Adjustment of thickness of a film with (100) faces to reach the required electron affinity of TiGeO4 (Pmn2_1)

At which thickness of a film with (100) faces does the electron affinity of TiGeO4 (Pmn2_1) come to 3.96 eV, within 0.06 eV? HSEsol calculations in VASP 6.6.1 were used to find out. The structures were not relaxed in these runs. They had been relaxed earlier with PBEsol. The calculations could be set up at 4.4, 5.8, 7.3 and 8.7 Å and at no other settings.

The search started at 8.7 Å, which gave 3.84 eV. The initial setting was at one end of the range, and the result was too low. All remaining candidates lay on one side of it. The next run used 7.3 Å and gave 3.98 eV. The result met the target of 3.96 eV within the tolerance, so no further runs were made.